Target: a density of 5.828 g/cm³ for LaYAl2O6 (R32), within 0.010 g/cm³. The biaxial strain in the (0001) plane is varied in PBE runs with CP2K 2026.2. Calculations can be done at -2.4, -1.6, -0.8 and 0 % and at no other settings.

The search starts at 0 %, which gives 5.797 g/cm³. Stretching a crystal usually lowers its density. With the current value too low, the next setting is -1.6 %, which yields 5.944 g/cm³. Since the results at -1.6 % and 0 % bracket the target, -0.8 % is tried next and gives 5.870 g/cm³. Between the neighbouring settings -0.8 % and 0 % the result crosses the target 5.828 g/cm³, yet both miss the tolerance. 0 % is the closest, at 5.797 g/cm³, and a straight line between the two results meets the target at roughly -0.34 %.